Target: a density of states near the Fermi level of 0.42 states/eV per atom, within 0.02 states/eV per atom. Candidates: 9 crystals of space group I-4m2 that contain phosphorus. Each is calculated in turn with PBEsol in Quantum ESPRESSO. Earlier calculations give the volume per atom of each candidate:

| candidate | volume per atom (Å³) |
|---|---|
| CaMnCoP2 | 14.021 |
| CaMnFeP2 | 14.111 |
| GaIn2Bi2P | 31.394 |
| Ga2InBi2P | 29.310 |
| AlSb2AsP2 | 25.655 |
| CaCoNiP2 | 13.647 |
| GaSb2AsP2 | 25.550 |
| Ga2SbP3 | 22.977 |
| BaNiAgP2 | 19.463 |

For crystals of space group I-4m2 that contain phosphorus, earlier results indicate that the density of states near the Fermi level is mostly lower where the volume per atom is larger. The search uses this to decide which candidate to try.

Starting with Ga2InBi2P gives a density of states near the Fermi level of 0.15 states/eV per atom. Too low, so the search moves to a smaller volume per atom. Ga2SbP3 has 22.977 Å³ and gives 0.44 states/eV per atom. That matches 0.42 states/eV per atom. Search done after two runs.